**Tuning the band gap of InGeTe3 (R-3) by biaxial strain in the (0001) plane**

The aim was to find the biaxial strain in the (0001) plane at which InGeTe3 (R-3) attained a band gap of 0.69 eV within 0.03 eV. Calculations were performed with HSE06+D3 in VASP. Only the settings -4.5, -3, -1.5 and 0 % were available for the calculations.

The starting point was 0 %, with a result of 1.22 eV. With the first result too high at an end of the available range, all remaining candidates lay on a single side. -1.5 % was tried next and gave 1.19 eV. The previous step moved toward the target without reaching it. A run further along, at -3 %, yielded 0.95 eV. A linear estimate based on the last two runs gave about -4.6 %, and the next calculation was made at the nearest setting, -4.5 %. It gave 0.67 eV. With this value within the tolerance, the search ended.

The runs were performed in the sequence given in the following table.

| strain (%) | band gap (eV) |
|---|---|
| 0 | 1.22 |
| -1.5 | 1.19 |
| -3 | 0.95 |
| -4.5 | 0.67 |